Search among crystals of two elements for a specified shear modulus

This entry records the search for a crystal, among 14 crystals of two elements, with a shear modulus of 11 GPa, within 2 GPa. The shear modulus is calculated with revPBE in SIESTA, one candidate at a time. The table below shows the volume per atom of each candidate, as obtained in earlier calculations.

| candidate | structure | volume per atom (Å³) |
|---|---|---|
| CoSi2 | fluorite | 13.049 |
| Mg4N | Pm-3m | 17.863 |
| CuPt3 | Cu3Au type | 15.011 |
| SiGe3 | P-4m2 | 23.987 |
| Li3Hg | Fm-3m | 16.946 |
| ZnCu | CsCl type | 13.087 |
| BaSr3 | Fm-3m | 54.533 |
| LaHg | CsCl type | 29.811 |
| ZnSe | zinc blende | 24.995 |
| WMo | CsCl type | 16.155 |
| BaSr | CsCl type | 55.925 |
| YZn | CsCl type | 23.152 |
| CdAu | WC type | 20.017 |
| Al2Ru | P4/mmm | 17.282 |

Previous results for crystals of two elements suggest that the shear modulus is mostly lower when the volume per atom is larger, and the candidates are chosen accordingly. The initial calculation, for Mg4N, returns 39 GPa. Too high, so LaHg is tried next, with a larger volume per atom of 29.811 Å³. Its result is 17 GPa. That is too high, so the next candidate has a larger volume per atom: BaSr3, at 54.533 Å³. It gives 12 GPa. This crystal therefore meets the target of 11 GPa within the tolerance and is the one sought.